The task is to find, among 10 crystals of space group P3m1, the one with an elastic constant C11 of 369 GPa within 10 GPa. Calculations with PET-OMAD-S in UPET 0.3.1 treat the candidates one by one.

The following table gives the volume per atom of each candidate from earlier calculations.

```
candidate   volume per atom (Å³)
PdPtSbP                     18.1
Ga6As5P                     22.3
Mg3Zn3Se5S                  23.6
GeSnPb4                     36.9
ZrTa3Al2C2                  14.7
Cu2TeS                      20.2
CsAu3IN                     31.7
TiCu                        14.0
Nb3VSiC3                    11.7
HfMoSi                      17.4
```

For crystals of space group P3m1, earlier results link a larger volume per atom to a lower elastic constant C11 in most cases. The choice of the next candidate follows this trend.

A calculation for HfMoSi, the first candidate, gives an elastic constant C11 of 197 GPa. Too low. A candidate with a smaller volume per atom follows, namely Nb3VSiC3 at 11.7 Å³, and yields 363 GPa. The search ends here, after two runs, with this crystal as the answer.